For MgAl2O4 (R3m), we vary the biaxial strain in the (0001) plane until the effective hole mass matches 1.65 mₑ within 0.02 mₑ. All runs use PBE in VASP 6.6.1. The available settings are limited to -1.5, -1, -0.5 and 0 %.

The search begins at 0 %, which gives 1.96 mₑ.
Because the first run already sits at the end of the available range and its result is too high, the search continues on the one remaining side with -1 %, which yields 1.65 mₑ.
This value is within the tolerance, which ends the search.